At what biaxial strain in the (001) plane does the density of WMoSi2Ge2 (Cm) equal 9.337 g/cm³ to within 0.030 g/cm³? This is determined by PET-OMat-S calculations in UPET 0.3.1. Runs can be performed at -2, -1, 0, +1 and +2 %, and at no other setting.

Starting at 0 %, the result is 9.190 g/cm³. Present result: too low. Relevant relation: stretching a crystal usually lowers its density. Next setting: −1 %. Result at −1 %: 9.343 g/cm³. The result lies within the tolerance, so the search ends here.